### Choice of the biaxial strain in its plane for a wanted electron affinity in BiCl3 (single layer)

The biaxial strain in its plane is sought at which the electron affinity of BiCl3 (single layer) reaches 4.38 eV, within 0.01 eV. This is answered by calculations with PBEsol+D3 in GPAW. Runs are possible only at -2.4, -1.2, 0, +1.2 and +2.4 %.

The search is started at 0 %. The result is 4.27 eV.

Too low a value is obtained. One run does not show the direction. A second run is therefore made at -2.4 %, with 4.17 eV.

A straight line through the last two runs reaches the target at about +2.6 %. The nearest available setting is +2.4 %. It gives 4.38 eV.

The result is close enough to 4.38 eV, and the search is complete.

The runs are collected in the table below. They are given in the order in which they were carried out.

| strain (%) | electron affinity (eV) |
|---|---|
| 0 | 4.27 |
| -2.4 | 4.17 |
| 2.4 | 4.38 |